Aim: among 12 crystals of space group Pm that contain sulfur, find one with a band gap of 1.462 eV, within 0.060 eV. Candidates are calculated one by one with PBEsol in CP2K. The structures used here were first relaxed with r2SCAN. Candidates with their known mean atomic mass:

```
candidate	mean atomic mass (u)
KAuH2S2	50.4
Zr4S5O3	47.8
ZnPb3SeS3	107.8
NaAgH2S2	32.8
NaAuH2S2	47.7
ZnHg3SeS3	105.3
LiAuH2S2	45.0
ZnCd3SeS3	72.2
NaCuH2S2	25.4
NaLiH2S2	16.0
Cd4Te2SeS	102.0
RbAuH2S2	58.1
```

The choice of candidate relies on earlier results for crystals of space group Pm that contain sulfur, in which a higher mean atomic mass mostly came with a smaller band gap. The first candidate, Cd4Te2SeS, gives 0.000 eV. Being below the target, this result points to a crystal with a lower mean atomic mass. LiAuH2S2, whose mean atomic mass is 45.0 u, gives 0.658 eV. Since the value is below the target, NaLiH2S2 follows, with its lower mean atomic mass of 16.0 u. It gives 3.172 eV. Linear estimate from the last two results: mean atomic mass about 35.7 u. Closest remaining candidate NaAgH2S2 (32.8 u) gives 1.508 eV. This crystal is the one sought. Search complete.